**Screening films that contain carbon by band gap**

Which of 11 films that contain carbon has a band gap of 4.7 eV, within 0.2 eV? The band gap is calculated one candidate at a time with r2SCAN+D3(BJ)-ATM in the unnamed code. The table below lists the mean nearest-neighbour distance of each candidate from earlier calculations.

| candidate | crystal structure | film | mean nearest-neighbour distance (Å) |
|---|---|---|---|
| Si2GeSnC2(11-20) | P3m1 | 3.5 Å | 1.9157 |
| CsCSN(100) | Pnma | 12.3 Å | 1.7857 |
| ZrTiC2(110) | P4/mmm | 11.4 Å | 2.2033 |
| Na5LiC6(010) | Imm2 | 6.1 Å | 1.8612 |
| KSrCO3F(11-20) | P-6m2 | 7.8 Å | 1.8210 |
| Ti3MoSi2C6(100) | C2 | 4.8 Å | 1.8625 |
| Ti2CN(11-20) | R-3m | 4.5 Å | 2.0787 |
| HfTaNbC3(110) | I4mm | 9.0 Å | 2.1601 |
| KCaCO3F(11-20) | P-6m2 | 10.3 Å | 1.7619 |
| ZrZnAgC2(100) | I-4m2 | 4.1 Å | 2.0436 |
| Hf2CN4(10-11) | P-3m1 | 14.2 Å | 1.7092 |

For films that contain carbon, a larger mean nearest-neighbour distance mostly goes with a smaller band gap. The choice of candidate follows this. First candidate: Na5LiC6(010). Result: 3.9 eV. Too low. Next is CsCSN(100), whose mean nearest-neighbour distance is smaller at 1.7857 Å. The result is 4.9 eV. This crystal is the one that was looked for.